Among 14 crystals of space group R3m, one with a volume per atom of 8.72 Å³ within 0.70 Å³ is sought. Candidates are calculated one after another using PBE in the unnamed plane-wave code.

The following table gives the known mean atomic mass of every candidate.

```
candidate	mean atomic mass (u)
VAu3Se3S	113.9
HfSi7C8	29.4
Si3Ge3Sn2C2	56.4
Hg5Te2S3	135.4
Si2GeN4	26.4
Mg3ZnSe3S	50.9
Li4CuAgAs2	43.6
Sn4Se3S5	72.7
Al4GaSb2As3	64.6
Al4BiSbAs2	73.6
HfTi4Nb2N7	46.7
Si9Ge5	44.0
Cd5SeS4	76.9
Fe2Co2Ni	57.6
```

In earlier work on crystals of space group R3m, crystals with a higher mean atomic mass were mostly found to have a larger volume per atom. The search uses this tendency to select candidates. The first candidate is Fe2Co2Ni, with a volume per atom of 11.28 Å³. The value lies above the target. The search therefore moves to HfTi4Nb2N7, with a lower mean atomic mass of 46.7 u, and obtains 10.26 Å³. Following a straight line through the two most recent results leads to a mean atomic mass near 30.2 u. The next candidate is therefore HfSi7C8, at 29.4 u, giving 11.17 Å³. For HfSi7C8, the value departs from the target rather than approaching it. The mean atomic mass thus accounts for only part of the variation, and further candidates are needed. As the result exceeds the target, the next candidate has a lower mean atomic mass. This is Si2GeN4, at 26.4 u, which gives 9.01 Å³. With its result inside the tolerance, this crystal is the one sought, and no further candidates are examined.